# Change in volume per atom across chlorine-doped crystals that contain sulfur: a search for a target value

Which of 13 chlorine-doped crystals that contain sulfur has a change in volume per atom of −0.92 %, within 0.07 %? We calculate the change in volume per atom candidate by candidate with rVV10 in the unnamed code. Earlier calculations give the distance to the site's neighbours for every candidate, as the following table shows.

```json
[
  {"candidate": "Sn2SeS", "crystal structure": "Pmn2_1", "defect": "Cl-doped, cell of 32 atoms", "mean distance to neighbours (Å)": 2.961},
  {"candidate": "WMoSe2S2", "crystal structure": "Pm", "defect": "Cl-doped, cell of 24 atoms", "mean distance to neighbours (Å)": 2.570},
  {"candidate": "Hf4TaTe4S6", "crystal structure": "P-3m1", "defect": "Cl-doped, cell of 60 atoms", "mean distance to neighbours (Å)": 2.675},
  {"candidate": "TaSn2Se4S2", "crystal structure": "P3m1", "defect": "Cl-doped, cell of 36 atoms", "mean distance to neighbours (Å)": 2.856},
  {"candidate": "NbSn2S6", "crystal structure": "P-3m1", "defect": "Cl-doped, cell of 36 atoms", "mean distance to neighbours (Å)": 2.768},
  {"candidate": "ReWTeS3", "crystal structure": "P2_1/m", "defect": "Cl-doped, cell of 24 atoms", "mean distance to neighbours (Å)": 2.835},
  {"candidate": "W2Mo2TeS7", "crystal structure": "P3m1", "defect": "Cl-doped, cell of 36 atoms", "mean distance to neighbours (Å)": 2.581},
  {"candidate": "WMo3Te4S4", "crystal structure": "P3m1", "defect": "Cl-doped, cell of 48 atoms", "mean distance to neighbours (Å)": 2.586},
  {"candidate": "GaInSeS", "crystal structure": "P-6m2", "defect": "Cl-doped, cell of 32 atoms", "mean distance to neighbours (Å)": 2.615},
  {"candidate": "Mo2SBr2", "crystal structure": "Cmcm", "defect": "Cl-doped, cell of 30 atoms", "mean distance to neighbours (Å)": 2.566},
  {"candidate": "TaWMo2S8", "crystal structure": "Pmm2", "defect": "Cl-doped, cell of 24 atoms", "mean distance to neighbours (Å)": 2.531},
  {"candidate": "MoSeS", "crystal structure": "P-6m2", "defect": "Cl-doped, cell of 24 atoms", "mean distance to neighbours (Å)": 2.526},
  {"candidate": "Mo4Te5S3", "crystal structure": "Cm", "defect": "Cl-doped, cell of 24 atoms", "mean distance to neighbours (Å)": 2.566}
]
```

Earlier results indicate that, among chlorine-doped crystals that contain sulfur, the change in volume per atom is mostly larger when the distance to the site's neighbours is larger. We let this guide the search.

1. The first candidate is Cl-doped NbSn2S6, and its change in volume per atom comes out as 0.79 %.
2. This is too high, so we take a crystal with a smaller distance to the site's neighbours next: Cl-doped MoSeS, whose distance to the site's neighbours is 2.526 Å. It gives −1.18 %.
3. Too low. Next comes Cl-doped W2Mo2TeS7, with a larger distance to the site's neighbours of 2.581 Å. We obtain 0.18 %.
4. The last two results define a line that meets the target at a distance to the site's neighbours of roughly 2.537 Å. We choose Cl-doped TaWMo2S8, with 2.531 Å, and get −0.96 %.

The value meets the target of −0.92 % within the tolerance, so this crystal is the one we want.